Calculations with SevenNet-l3i5 in SevenNet 0.13.0 are run on one candidate at a time to find which of 8 crystals that contain cerium has a volume per atom of 14.8 Å³, within 0.6 Å³.

Each candidate's mean atomic mass was already known, and these values are collected below.

| candidate | structure | mean atomic mass (u) |
|---|---|---|
| CeAuSn | P6_3mc | 151.93 |
| BaCeO2F2 | R3m | 57.91 |
| CeAl2PbO6 | R32 | 49.73 |
| CeAu4Si2 | Cmmm | 140.60 |
| Ce2NiSi3 | P-6m2 | 70.53 |
| CeB6 | Pm-3m | 29.28 |
| Ce3HfO8 | P4/mmm | 60.57 |
| LaCeTa2Te2 | P4mm | 149.35 |

In earlier results for crystals that contain cerium, a larger volume per atom mostly appears together with a higher mean atomic mass, and the search used this relation to decide which candidates to calculate.

Calculating CeB6 first yields a volume per atom of 10.0 Å³. The value falls short, so Ce3HfO8 is calculated next, as its mean atomic mass of 60.57 u is higher. This gives 12.9 Å³. A straight line through the last two results puts the target at a mean atomic mass of about 81.07 u. Of the candidates left, Ce2NiSi3 comes closest, with 70.53 u, and gives 19.2 Å³. For this search, the expected mean atomic mass lay between 60.57 u and 70.53 u, as indicated by the results so far and by the rule used to choose candidates. Since no untried candidate has a mean atomic mass in that window, the search was ended there. The closest value came from Ce3HfO8, at 12.9 Å³.